Target: density of 13.068 g/cm³ ± 0.200 g/cm³ among 11 crystals of three elements. Candidates are calculated one by one with PET-OMat-S in UPET 0.3.1. The table lists the mean atomic mass, known beforehand, for each candidate.

| candidate | structure | mean atomic mass (u) |
|---|---|---|
| Mg2ZnAg | Heusler | 55.47 |
| CsYZn8 | C2/m | 74.49 |
| Al2Ga3N5 | Imm2 | 33.32 |
| GaFe2Co | Heusler | 60.09 |
| MgScB4 | Immm | 18.75 |
| Zr2SiC | R-3m | 55.64 |
| RbBiO3 | cubic perovskite | 68.49 |
| Cr3Fe3Ge2 | Amm2 | 58.60 |
| AgAu2Sn | P4/mmm | 155.13 |
| Mo4As3P | C2 | 79.94 |
| Li3NbS4 | P-43m | 30.25 |

Earlier results for crystals of three elements show that those with a higher mean atomic mass mostly have a higher density. This guides the choice of the next candidate.

First candidate: Li3NbS4, density 1.781 g/cm³. To bring the value up, AgAu2Sn is chosen for its higher mean atomic mass (155.13 u). Result: 12.989 g/cm³. The result is close enough to 13.068 g/cm³, and the search ends with this crystal.